Target minimum optical phonon frequency of Zn4TeSe2S (Pmm2) and the corresponding pressure

For Zn4TeSe2S (Pmm2), the pressure that brings the minimum optical phonon frequency to 56.78 cm⁻¹ within 0.70 cm⁻¹ was sought through calculations with PBEsol in VASP. No settings other than 0, 1, 2 and 4 GPa can be used in the calculations.

The first run, at 4 GPa, gave 44.08 cm⁻¹. Since the first run, at the outermost setting, gave too low a value, only one direction was left open. Accordingly, 1 GPa was examined next, and 56.46 cm⁻¹ was obtained. The target of 56.78 cm⁻¹ was thus met within the tolerance, and no further runs were made.